Which biaxial strain in the (0001) plane brings the volume per atom of SrPtSb (P-6m2) to 27.63 Å³, give or take 0.02 Å³? The answer comes from PET-OMat-S calculations in UPET 0.3.1. At present, the runs are limited to -0.75, 0, +0.75 and +1.5 %.

The first run, at 0 %, gives 27.55 Å³.

So far the result is too low, and stretching a crystal usually gives it more volume. This points to +1.5 % as the next setting. It gives 27.86 Å³.

The target lies between the results at 0 % and +1.5 %, so the next run is at +0.75 %, between the two. It gives 27.67 Å³.

Although the target of 27.63 Å³ lies between the results for 0 % and +0.75 %, no available setting reaches it within the tolerance. These two settings are neighbours. The closest result belongs to +0.75 %, at 27.67 Å³, and interpolating linearly gives about +0.50 % for the target.